Finding the biaxial strain in the (0001) plane that gives Ta2Nb3C5 (R-3m) a chosen mean nearest-neighbour distance

Using PBE in CP2K 2026.2, I searched for the biaxial strain in the (0001) plane at which Ta2Nb3C5 (R-3m) has a mean nearest-neighbour distance of 2.221 Å, with a tolerance of 0.001 Å. Only a fixed set of settings was available for the calculations, namely -1, -0.5, 0, +0.5 and +1 %, so the answer has to be one of these.

A first run was made at 0 %, and the result is 2.226 Å. It is known that stretching a crystal usually moves its atoms apart. As the result up to this point was too high, this pointed towards -1 %, which gave 2.217 Å.

A linear estimate based on the last two runs gives about -0.56 %. The nearest available setting is -0.5 %, and there the result is 2.221 Å. This is close enough to 2.221 Å to meet the tolerance, and so the search ended.